## The volume per atom of ZrHfTi2O8 (C222) as a function of biaxial strain in the (001) plane

The aim here is to find the biaxial strain in the (001) plane that gives ZrHfTi2O8 (C222) a volume per atom of 13.34 Å³, within 0.02 Å³. I ran the calculations with PBE in VASP 6.6.1. Runs can be done at 0, +1.5, +3 and +4.5 % and at no other setting.

The search began at +4.5 %, with a result of 13.49 Å³.

At this point the result was too high. It is known that stretching a crystal usually gives it more volume, and that told me which side to search on. The next setting was +3 %, with a result of 13.35 Å³.

Since this lies within the tolerance, no further runs were needed. The search took two runs in total.